Problem: find the strain along a shortest lattice vector under uniaxial stress for which the calculated film height of ZrSiTe (single layer) lies within 0.01 Å of 6.95 Å. Method: PBEsol, in GPAW 26.7.0. Only the following settings are available for runs: 0, +1, +2 and +3 %.

The first run, at 0 %, gives 7.00 Å.

The result at the extreme setting exceeds the target, which leaves settings on a single side. Of these, +2 % is the next to run, and it returns 6.95 Å. Since this is within the tolerance, the search is finished after two runs.